This entry looks for a shear modulus of 27 GPa, to within 3 GPa, among 10 crystals of two elements, calculating one candidate at a time with SevenNet-l3i5+D3(BJ) in SevenNet 0.13.0. From earlier runs, the formation energy of each candidate is as follows.

| candidate | structure | formation energy (eV/atom) |
|---|---|---|
| SrO | rock salt | −2.87 |
| NaN3 | R-3m | −0.23 |
| CdS | wurtzite | −0.68 |
| SrS | rock salt | −2.31 |
| WS2 | R3m | −0.97 |
| HfO2 | rutile | −3.59 |
| Mg3Sb2 | P-3m1 | −0.34 |
| ZnS | wurtzite | −0.87 |
| ZnO | wurtzite | −1.45 |
| HfO2 | Pca2_1 | −3.61 |

Guiding the choice: in earlier results for crystals of two elements, those with a higher formation energy mostly had a lower shear modulus.

A first calculation on CdS returns 13 GPa.

Since this falls short, a candidate with a lower formation energy is chosen: ZnO (−1.45 eV/atom), which returns 37 GPa.

The linear estimate from the last two results is a formation energy of about −1.13 eV/atom. Of the crystals left, WS2, at −0.97 eV/atom, is nearest, and it gives 33 GPa.

Above target, so the next pick is ZnS, whose formation energy, −0.87 eV/atom, is higher. Result: 29 GPa.

Close enough to 27 GPa. This crystal is the one, found after four runs.